# Adjustment of number of layers to set the minimum direct gap of WSe2 (P6_3/mmc)

This section determines, by PBE calculations in Quantum ESPRESSO, the number of layers that brings the minimum direct gap of WSe2 (P6_3/mmc) to 1.597 eV within 0.002 eV. The atomic positions and cell shapes come from an earlier relaxation with PBE+D3(BJ). Only the settings 1, 2, 3 and 4 layers can be computed.

The search begins at 1 layer, where the value obtained is 1.674 eV.

An extreme setting was used first and gave a value above the target. The search is thus confined to the settings on the opposite side, of which 2 layers is taken next. It yields 1.626 eV.

The last step fell short of the target. A run further along, at 3 layers, yields 1.598 eV.

With this result the target of 1.597 eV is reached within the tolerance, and the search stops.